**Tuning the density of NaCrSe2 (R-3m) by biaxial strain in the (0001) plane**

At which biaxial strain in the (0001) plane does the density of NaCrSe2 (R-3m) come to 4.481 g/cm³, within 0.008 g/cm³? Calculations with PW91 in SIESTA 5.4.2 answer this. Runs are available only at the following settings: 0, +1, +2 and +3 %.

The search starts at +3 %, which gives 4.369 g/cm³.
At this point the value is too low. We know that stretching a crystal usually lowers its density. Following that, the next choice is +1 %, and the result is 4.476 g/cm³.
That is within the tolerance of the target, so the search ends after two runs in total.